## Selecting from crystals of space group Pm-3m by density

Which of the 14 crystals of space group Pm-3m reaches a density of 5.58 g/cm³, within 0.10 g/cm³? To answer this, RPBE calculations in SIESTA are run for one candidate at a time. Already known for all candidates, the mean atomic mass is listed below.

\begin{tabular}{lr}
\hline
candidate & mean atomic mass (u) \\
\hline
Sb & 121.8 \\
Ba3SrO4 & 70.5 \\
MgZn3O4 & 35.6 \\
Ti3AlN & 36.9 \\
La4AsN3 & 84.1 \\
Mg3ZnO4 & 25.3 \\
La3ScN & 95.1 \\
Bi & 209.0 \\
Cr3GaN & 47.9 \\
Sc3GaC & 43.3 \\
La3InN & 109.1 \\
La3AlN & 91.5 \\
La4As3N & 99.3 \\
Cs3SF & 90.0 \\
\hline
\end{tabular}

Earlier results for crystals of space group Pm-3m show that those with a higher mean atomic mass mostly have a higher density, and this guides the choice.

The search opens with La4As3N, which gives 5.85 g/cm³. Too high. Next comes La3AlN, whose mean atomic mass is lower, at 91.5 u, and its result is 5.58 g/cm³. With this result, the crystal sought has been found.